We look among 8 crystals of 5 elements for one with a minimum direct gap of 2.198 eV, within 0.090 eV. The candidates are calculated one after the other with LDA, using FLEUR. The crystal structures had been relaxed beforehand with another method, PBEsol. The mean atomic mass is already known for every candidate and is listed in the table below.

| candidate | structure | mean atomic mass (u) |
|---|---|---|
| SiGeSnPbO8 | P2 | 46 |
| Cs3KIBrCl2 | P4/mmm | 89 |
| YBiSbBrO4 | I4/mmm | 70 |
| HfSiGePbO8 | P2 | 51 |
| Cs3RbIBrCl2 | P4/mmm | 95 |
| BaSrTiSnO6 | Pmmm | 49 |
| BaZrHfPbO6 | I-4 | 71 |
| BaZrHfPbO6 | Pmmm | 71 |

Earlier results for crystals of 5 elements show that those with a higher mean atomic mass mostly have a larger minimum direct gap. This guides the choice of the next candidate.

We start with BaZrHfPbO6 (Pmmm). Its minimum direct gap is 3.590 eV. As the result lies above the target, the next choice is BaSrTiSnO6, with a lower mean atomic mass of 49 u. It gives 2.914 eV. Since the value exceeds the target, the next candidate should have a lower mean atomic mass. This is SiGeSnPbO8, at 46 u, which yields 0.930 eV. At this point the search stops. To fit, a crystal would need a mean atomic mass somewhere between 46 u and 49 u, as the rule behind the search and the values obtained so far suggest. None of the untried candidates has a mean atomic mass in that interval. The nearest value was 2.914 eV, for BaSrTiSnO6.